Tuning the density of InSb (zinc blende) by changing the biaxial strain in the (110) plane

We searched for the biaxial strain in the (110) plane at which InSb (zinc blende) had a density of 5.59 g/cm³, allowing a deviation of 0.01 g/cm³. All runs used TPSS in VASP. We could only run calculations at -1.6, -0.8, 0, +0.8 and +1.6 %, so we limited the search to these settings.

As a starting point we chose 0 %. The result was 5.47 g/cm³. We were too low at this stage. Since stretching a crystal usually lowers its density, we moved to -0.8 %, on the side that should correct this. That run gave 5.53 g/cm³. A linear estimate from the last two runs put the target near -1.60 %. We used -1.6 %, the closest setting we could take, and obtained 5.59 g/cm³. Since this was close enough to the target of 5.59 g/cm³, no further runs were needed.